The aim is a mean nearest-neighbour distance of 2.854 Å for Na2S (antifluorite), within 0.001 Å. The biaxial strain in the (001) plane required is searched for with PBE in VASP. Calculations are available for -0.5, 0, +0.5 and +1 % only.

A first run at 0 % gives 2.840 Å.

It is known that stretching a crystal usually moves its atoms apart. As the current value is too low, +1 % is run next and gives 2.854 Å. With this, the tolerance is satisfied. In total, two runs were made.